**A target Drude plasma energy among elemental crystals**

The question is which of 13 elemental crystals has a Drude plasma energy of 8.26 eV, within 0.20 eV. The Drude plasma energy is calculated with PW91 in SIESTA 5.4.2, one candidate at a time.

The table below lists the volume per atom of each candidate. These values come from earlier calculations.

| candidate | structure | volume per atom (Å³) |
|---|---|---|
| Pt | fcc | 15.7 |
| Tc | hcp | 14.6 |
| Na | bcc | 36.5 |
| Al | I4_1/amd | 19.5 |
| Ir | fcc | 14.6 |
| Na | hcp | 36.6 |
| Zn | hcp | 14.5 |
| Al | fcc | 16.6 |
| Cd | hcp | 22.1 |
| Na | C2/m | 36.6 |
| Na | fcc | 36.6 |
| Si | I4_1/amd | 15.7 |
| Bi | R-3m | 36.9 |

Candidates are chosen with one trend in mind. In earlier results for elemental crystals, those with a larger volume per atom mostly show a lower Drude plasma energy.

First, Al (I4_1/amd) is calculated. It gives 12.26 eV. The last result is too high. A larger volume per atom should help, so Na (bcc) (36.5 Å³) is calculated. It gives 6.17 eV. The value falls short of the target. The search moves to a smaller volume per atom. Cd has 22.1 Å³ and gives 8.19 eV. This crystal reaches 8.26 eV within the tolerance. The search stops here.